Using PBEsol in Quantum ESPRESSO, I looked for the biaxial strain in the (001) plane that brings the maximum atomic spin moment of AlFe3Ni3Sb (Amm2) to 2.086 μB, to within 0.004 μB. Keep in mind that we can run it at -1.5, -0.75, 0, +0.75 and +1.5 %, and at no other setting.

At 0 %, the first calculation gave 2.062 μB. That is too low, and from one run alone it isn't clear which way to go, so the second run was at +0.75 %. It gave 2.085 μB. This result is close enough to 2.086 μB, so no further runs are needed. The search took two runs in total.